For Co2AuSn (P4/mmm), the Fermi velocity depends on biaxial strain in the (100) plane. The aim is a value of 1.971 ×10⁵ m/s, within 0.010 ×10⁵ m/s. The calculations are done with PBEsol in VASP. The settings at which a calculation may be performed are restricted to -2, -1, 0, +1 and +2 %.

The first result is 2.047 ×10⁵ m/s. It comes from the run at 0 %. The value is too high. With one run, the direction is open. A second run at +2 % yields 1.892 ×10⁵ m/s. Draw a straight line through the last two results. It meets the target near +1.0 %. The closest setting is +1 %, which gives 1.975 ×10⁵ m/s. This result is within the tolerance. In total the search used three runs.